The task is to find the strain along [001] under uniaxial stress at which the mean nearest-neighbour distance of HfO2 (P4_2/nmc) reaches 2.057 Å, within 0.001 Å. PBEsol calculations in VASP 6.6.1 provide the answer. The available runs cover -1.5, 0, +1.5 and +3 % and no settings in between.

The search begins at +3 %, which gives 2.046 Å. The first run takes the outermost setting and undershoots the target. With settings available on one side only, +1.5 % comes next and produces 2.051 Å. A linear estimate from the last two results points to roughly -0.3 %, so the next run goes to 0 %, the closest available setting, and returns 2.057 Å. The target is met at 0 %, where the value is 2.057 Å. The search uses three runs.